Among 12 crystals that contain barium, we want the one that reaches a volume per atom of 43.76 Å³, within 1.00 Å³. We compute the volume per atom with PBE in VASP, one crystal after another. We start with what we have, the mean atomic mass of every candidate:

| candidate | mean atomic mass (u) |
|---|---|
| Ba3CaP2O (P4/mmm) | 75.72 |
| Ba2ZnTeO6 (Fm-3m) | 56.36 |
| Ba5Si3 (I4/mcm) | 96.36 |
| BaSrTaInO6 (F-43m) | 61.67 |
| Ba2MgB6O12 (R-3) | 26.47 |
| Ba2CaHf3O9 (Amm2) | 66.28 |
| BaSrBi (Imm2) | 144.64 |
| BaSrRu2O6 (Imm2) | 52.31 |
| BaAg2SnSe4 (I222) | 98.46 |
| BaTiTe3 (Pm) | 113.60 |
| BaSr2P2O8 (R-3m) | 38.65 |
| BaSrTi2Te6 (P-6m2) | 108.63 |

We lean on a trend from earlier results. In crystals that contain barium, the ones with a higher mean atomic mass mostly show a larger volume per atom, and that tells us where to look.

The first candidate is BaSrRu2O6, which gives 12.91 Å³. Since we're below the target, we try BaSrBi, with its higher mean atomic mass of 144.64 u. It gives 43.46 Å³. That is the one we want, so we stop the search after two runs.